The task is to find the strain along [100] under uniaxial stress at which RbLiSe (P4/nmm) has a volume per atom of 25.784 Å³, to within 0.030 Å³. The calculations use PBEsol in VASP. Keep in mind that runs exist only for -2.4, -1.2, 0, +1.2 and +2.4 %, so the answer must be one of these settings.

We begin at +1.2 %, where the calculation gives 25.947 Å³. Because stretching a crystal usually gives it more volume, a result that is too high tells us which side to search on. The next run uses 0 % and gives 25.790 Å³. That result is close enough to the target of 25.784 Å³, and no further runs are needed.